### Screening of crystals with the rock-salt structure by Fermi velocity

Among 10 crystals with the rock-salt structure, the one with a Fermi velocity of 2.8 ×10⁵ m/s, within 0.3 ×10⁵ m/s, is sought. The Fermi velocity is calculated with PBE+D3 in GPAW 26.7.0 for one candidate at a time.

Earlier calculations provide the volume per atom for each candidate. These values are collected below.

```
candidate  volume per atom (Å³)
CeP                       23.78
CeN                       15.79
CdSe                      22.75
BiSb                      31.93
CeC                       17.10
CeS                       22.46
InS                       22.29
InSe                      25.12
CdTe                      27.50
InTe                      30.05
```

The choice of candidates is guided by earlier results for crystals with the rock-salt structure, in which a larger volume per atom mostly goes with a higher Fermi velocity. The calculation of CdTe is carried out first and gives 5.6 ×10⁵ m/s. A smaller volume per atom is sought in the next candidate because the last result lies above the target. This leads to CdSe, with 22.75 Å³, which gives 4.2 ×10⁵ m/s. Drawing a straight line through the last two points, the target should sit near a volume per atom of 18.00 Å³. CeC is nearest among those left, with 17.10 Å³, and comes out at 2.8 ×10⁵ m/s. This crystal is therefore accepted as the one looked for, and the search is concluded.